This search went through 9 crystals with the cubic perovskite structure that contain iodine to find one with a density of 4.105 g/cm³, within 0.040 g/cm³, with the density obtained for each candidate in turn from MACE-MPA-0 calculations in MACE.

The mean atomic mass of each candidate was already known and is listed below.

| candidate | mean atomic mass (u) |
|---|---|
| CsCdI3 | 125 |
| KCaI3 | 92 |
| KCdI3 | 106 |
| CsPbI3 | 144 |
| KHgI3 | 124 |
| CsTlI3 | 144 |
| CsSnI3 | 126 |
| CsGeI3 | 117 |
| KSnI3 | 108 |

The choice of the next candidate followed earlier results for crystals with the cubic perovskite structure that contain iodine, in which a higher mean atomic mass was mostly accompanied by a higher density. The search began with CsGeI3. Its density was calculated as 4.450 g/cm³. Since the value was too high, the next candidate had a lower mean atomic mass. This was KCdI3, with a mean atomic mass of 106 u, and it gave 4.108 g/cm³. That result matched 4.105 g/cm³ within the tolerance, so the search stopped after two runs.